Search among 11 crystals of three elements for an elastic constant C44 of 150.87 GPa, tolerance 6.00 GPa. Method: r2SCAN in VASP, one candidate per run.

From earlier calculations, the volume per atom of every candidate is known. It is listed below.

| candidate | volume per atom (Å³) |
|---|---|
| Sc3SnC (Pm-3m) | 18.597 |
| Ga3As2P (I-4m2) | 21.876 |
| Cs2PtH6 (Fm-3m) | 20.135 |
| Cs2SnI6 (Fm-3m) | 46.127 |
| YScN2 (P4/mmm) | 13.170 |
| Hg6TeS5 (P31m) | 27.601 |
| HfTaSi2 (P4/mmm) | 17.862 |
| ZrSiSe4 (I4_1/amd) | 24.992 |
| GaAl3As4 (P-43m) | 22.841 |
| MnGaCo2 (Heusler) | 11.428 |
| GeSnO4 (F-43m) | 24.696 |

In earlier results for crystals of three elements, volume per atom and elastic constant C44 mostly move in opposite directions. A larger volume per atom points to a lower elastic constant C44. The next candidate is picked on that basis.

First candidate: Hg6TeS5. Its elastic constant C44 is 11.80 GPa. The value falls short. A crystal with a smaller volume per atom should help. MnGaCo2, at 11.428 Å³, gives 154.69 GPa. This is the crystal that was looked for. The search ends after two runs.